We look for the biaxial strain in the (001) plane that gives HfO2 (P2_1/c) a minimum direct gap of 4.10 eV, within 0.01 eV. Each run is a PBEsol calculation in VASP. Runs were possible at a fixed set of settings only. These were -2.4, -1.2, 0, +1.2 and +2.4 %.

The first run is at -1.2 %. It gives 4.06 eV.
That is too low. One run does not show which way to go, so we try -2.4 %. It gives 4.10 eV.
The value is within the tolerance. No further runs are needed.